For AlCu3 (Fm-3m), the pressure giving a change in volume per atom of -10.684 %, to within 0.400 %, was sought through a series of calculations with PBE in GPAW 26.7.0. The runs were restricted to the following settings: 5, 10, 15 and 20 GPa.

The first run, at 15 GPa, gave -8.783 %. Because the value was too high and the direction of change was not yet known, 10 GPa was tried next, with a result of -6.321 %.

A straight line through the last two runs reached the target at about 18.9 GPa. The nearest available setting, 20 GPa, gave -10.934 %. This lay within the tolerance, and no further settings were tried.